## Choosing the biaxial strain in the (001) plane for TaNbO5 (P2/m) to reach a set volume per atom

We want to find the biaxial strain in the (001) plane at which TaNbO5 (P2/m) has a volume per atom of 17.52 Å³, allowing a tolerance of 0.08 Å³. The calculations use PBEsol in VASP. The calculations are restricted to the following settings: -2.4, -1.2, 0, +1.2 and +2.4 %.

The initial setting is −2.4 %, and it gives 16.61 Å³. Because stretching a crystal usually gives it more volume, a result that is too low tells us which side of the range to try next. We therefore choose −1.2 % and obtain 16.95 Å³.

Drawing a straight line through the two most recent points gives roughly +0.8 % for the target. The closest setting we can use is +1.2 %, and it yields 17.69 Å³. Since the results at −1.2 % and +1.2 % bracket the target, we try 0 %, which lies in between, and obtain 17.30 Å³. No available setting meets the tolerance. The neighbouring settings 0 % and +1.2 % give results on either side of the target of 17.52 Å³, but neither is close enough. The closer of the two is +1.2 %, at 17.69 Å³. A straight line between the two results reaches the target at about +0.7 %.